Mean nearest-neighbour distance of Al6Cu2Ru (P-3m1) as a function of thickness of a film with (10-10) faces

We want the thickness of a film with (10-10) faces at which Al6Cu2Ru (P-3m1) has a mean nearest-neighbour distance of 2.452 Å, to within 0.002 Å. The runs below use PET-MAD-S 1.6 in UPET 0.3.1. For this question, the choice is limited to 3.5, 7.1, 10.6 and 14.1 Å, since those are the only settings at which runs are possible.

We start at 3.5 Å. This gives 2.411 Å.

We began at the edge of the range of settings, and the value fell short. The search can only continue on the remaining side, and the next candidate is 10.6 Å, giving 2.452 Å. This falls inside the tolerance, so no further runs are needed. In total the search took two runs.